This work finds, by PBEsol calculations with VASP, the biaxial strain in the (0001) plane for which the birefringence of Ca2AuBrO2 (R-3m) equals -0.10 to within 0.01. Runs are available at -4.5, -3, -1.5 and 0 % and at no intermediate values.

We start at 0 % and obtain -0.05.
Here the first setting, taken from one end of the range, gave too high a result. Consequently, the search moves to −1.5 %, which gives -0.07.
Since the previous step did not go far enough, −4.5 % is tried and returns -0.10.
Reaching -0.10 at −4.5 %, the calculation meets the target.